**Picking from crystals that contain germanium by minimum direct gap**

Among 9 crystals that contain germanium I want to find one with a minimum direct gap of 1.386 eV, within 0.070 eV. The minimum direct gap is computed with SCAN+rVV10 in VASP for one candidate after another.

From earlier calculations I already know the volume per atom of each candidate:

| candidate | structure | volume per atom (Å³) |
|---|---|---|
| GeSe2 | I-42d | 26.8 |
| GeSe | P3m1 | 26.4 |
| TaIrGe | half-Heusler | 17.3 |
| Mg2TiGeO6 | C2/m | 9.3 |
| In2Ge2O7 | C2/m | 12.9 |
| GeS | P3m1 | 23.6 |
| CdGeP2 | I-42d | 22.2 |
| Mg2SiGeO6 | C2/m | 8.5 |
| TiPtGe | half-Heusler | 17.1 |

I rely on a pattern seen earlier for crystals that contain germanium: those with a larger volume per atom mostly show a smaller minimum direct gap. I start with In2Ge2O7, whose minimum direct gap comes out at 2.632 eV. Since the value lies above the target, I choose a crystal with a larger volume per atom. This is CdGeP2 (22.2 Å³), which gives 1.180 eV. The value falls short, so I look for a smaller volume per atom and pick TaIrGe, at 17.3 Å³. Its result is 1.874 eV. This is where the search ends without a match. The rule and the results both point to a volume per atom between 17.3 Å³ and 22.2 Å³, and no untried candidate has one there. The nearest result belongs to CdGeP2, at 1.180 eV.